At which biaxial strain in the (100) plane does ZrNb2N3 (Immm) have a strain normal to the plane of -1.5 %? Tolerance 0.2 %. Runs use PBE in VASP. Settings are limited to -2.4, -1.2, +1.2 and +2.4 %. Other values cannot be run.

First calculation at +1.2 % gives -0.8 %.

The result is too high. From physics, a crystal that is stretched in a plane usually gets thinner across it. So the search goes to +2.4 %. It gives -1.6 %. That is within the tolerance. We stop here.